## Adjusting the pressure to set the Fermi velocity of ZrN (rock salt)

The target is a Fermi velocity of 10.60 ×10⁵ m/s for ZrN (rock salt), with a tolerance of 0.01 ×10⁵ m/s. We vary the pressure and calculate each setting with PBEsol in GPAW 26.7.0. We can run the calculation at 0, 2, 4, 6 and 8 GPa, and at no other setting.

The first run, at 0 GPa, gives 10.35 ×10⁵ m/s.
Since the first run, at the very edge of the range, fell short of the target, the search could only move one way. The run at 4 GPa followed and returned 10.47 ×10⁵ m/s.
A straight line through the last two runs reaches the target at about 8.3 GPa. The nearest available setting is 8 GPa, which gives 10.59 ×10⁵ m/s.
Since this is within the tolerance, we stop here.